# Minimum direct gap of Mo2Te3S (single layer) as a function of biaxial strain in its plane

For Mo2Te3S (single layer), we look for the biaxial strain in its plane at which the minimum direct gap equals 1.195 eV within a tolerance of 0.020 eV. The answer is found by running r2SCAN calculations in the unnamed code at several settings. Calculations in this data set can be run only at 0, +1.2, +2.4 and +4.8 %, and no intermediate settings are available.

At +1.2 %, the starting point, the calculation yields 1.085 eV. Being too low, this first value calls for a second run to find the direction. At +2.4 % the result is 0.988 eV.

From a straight line through the previous two points, the target should lie at about −0.2 %. The run at 0 %, the closest setting available, returns 1.191 eV. The result falls within the tolerance around the target 1.195 eV, which ended the search after three runs.